A crystal with the wanted minimum direct gap among crystals that contain selenium

The target was a minimum direct gap of 2.403 eV, within 0.090 eV. The candidates were 10 crystals that contain selenium. I calculated one at a time, with PW91 in FLEUR. The structures were relaxed with PBEsol before these calculations. The table lists the mean atomic mass of each candidate. These values were known beforehand.

| candidate | mean atomic mass (u) |
|---|---|
| Bi2SeCl2O (P-4m2) | 97.3 |
| MgSe (NiAs type) | 51.6 |
| MgSe (rock salt) | 51.6 |
| HfTiSe4 (P2_1/m) | 90.4 |
| ZnPbTeSe (P3m1) | 119.8 |
| MgSe (zinc blende) | 51.6 |
| Pb2SeS (R-3m) | 131.4 |
| MgPbSe2 (R-3m) | 97.4 |
| SnSeS (Imma) | 76.6 |
| Pb2TeSe (P-4m2) | 155.2 |

I chose by mean atomic mass. In earlier results for crystals that contain selenium, crystals with a higher mean atomic mass mostly have a smaller minimum direct gap.

The first run was for Pb2TeSe. It gave a minimum direct gap of 0.756 eV.

That is too low, so I picked a crystal with a lower mean atomic mass: Bi2SeCl2O, at 97.3 u. It gave 1.467 eV.

That falls short. A crystal with a lower mean atomic mass should help, so I ran MgSe (NiAs type), whose mean atomic mass is 51.6 u. It gave 2.460 eV.

That matches 2.403 eV within the tolerance. This is the one. It took three runs.